### Reaching a wanted density in PtGe (Pnma) by adjusting the biaxial strain in the (001) plane

Using MACE-MPA-0 in MACE 0.3.16, we search for the biaxial strain in the (001) plane at which the density of PtGe (Pnma) equals 13.25 g/cm³ to within 0.02 g/cm³. In answering this, we are restricted to the settings at which a run can be made, namely -3.6, -2.4, -1.2 and 0 %.

Our first run is made at -3.6 % and returns 13.59 g/cm³. We know that stretching a crystal usually lowers its density. With the current value too high, this points us toward -1.2 %, and the run there gives 13.38 g/cm³. A linear estimate from the last two runs places the target near +0.3 %. The nearest setting we can use is 0 %, and there the calculation gives 13.25 g/cm³. The result therefore lies close enough to the target of 13.25 g/cm³, and we stop after three runs.

The table below collects all of the runs just described, listed in the order in which they were carried out.

```
strain (%),density (g/cm³)
-3.6,13.59
-1.2,13.38
0,13.25
```